### Search among crystals that contain germanium for a given minimum direct gap

The task is to find, among 11 crystals that contain germanium, one whose minimum direct gap is 1.32 eV within 0.05 eV. Calculations use HSE06 in the unnamed plane-wave code, one crystal at a time. The geometries come from an earlier relaxation with rVV10.

The mean atomic mass of each candidate is already known:

| candidate | mean atomic mass (u) |
|---|---|
| GeBi4Te7 (P-3m1) | 150 |
| Ge2Sb2Te5 (P-3m1) | 114 |
| ZnGeO2 (Pmma) | 43 |
| Ge4PbTe4S (R3m) | 104 |
| GeSb2Te2S2 (R3m) | 91 |
| GeS (Pnma) | 52 |
| Y2Ge2Te5 (P-3m1) | 107 |
| Sc4GeTe7 (P-3m1) | 95 |
| ZnGeO2 (P2_1/m) | 43 |
| GeSe (wurtzite) | 76 |
| MgZn2Ge3O6 (P3m1) | 39 |

Guide for crystals that contain germanium, from earlier results: a higher mean atomic mass mostly comes with a smaller minimum direct gap.

The search starts with MgZn2Ge3O6, which gives 1.83 eV.

Above the target. A higher mean atomic mass is tried with GeSe (76 u), which gives 1.87 eV.

The rule of thumb fails for GeSe, whose result moved off target. Since mean atomic mass is not all that counts, more candidates follow. Since the value is too high, the next choice is Y2Ge2Te5, with a higher mean atomic mass of 107 u. Its result is 1.32 eV.

The match to 1.32 eV identifies this crystal as the one sought. Three runs were made in all.